Among 13 crystals that contain sulfur, the search looks for one with a mean nearest-neighbour distance of 2.494 Å (within 0.020 Å). Each candidate is calculated separately with PBEsol in VASP 6.6.1.

Each candidate's mean atomic mass was available from the start and is listed below.

```
candidate            mean atomic mass (u)
CdHg5S6 (P31m)                     108.98
CdCu2SnSe2S2 (Pc)                   72.53
MgCd2S3 (P3m1)                      57.55
MgSiS3 (Cc)                         29.71
Ca4Bi2S (I4/mmm)                    87.19
BaSrSn2S6 (Imm2)                    65.47
ScCuS2 (P-4m2)                      43.16
Hg4Pb2Te3S3 (P3m1)                 141.31
MgZn4Se4S (Imm2)                    63.38
Hg2Pb2Te2SeS (Pmm2)                147.73
Sn5Se2S3 (R-3m)                     84.77
Ba2VSiS6 (P-3m1)                    54.60
Re2SbS2 (P2_1/m)                   111.66
```

The choice of candidates is guided by earlier results for crystals that contain sulfur. In these, a higher mean atomic mass has mostly come with a larger mean nearest-neighbour distance.

First, BaSrSn2S6 is calculated. Its mean nearest-neighbour distance is 2.640 Å. To bring the result down, the search picks a crystal with a lower mean atomic mass: ScCuS2 (43.16 u). It gives 2.332 Å. Drawing a straight line through the last two points gives a mean atomic mass of roughly 54.89 u for the target, and the nearest remaining candidate, Ba2VSiS6 (54.60 u), yields 2.506 Å. The search stops here, since this crystal is the one that was looked for.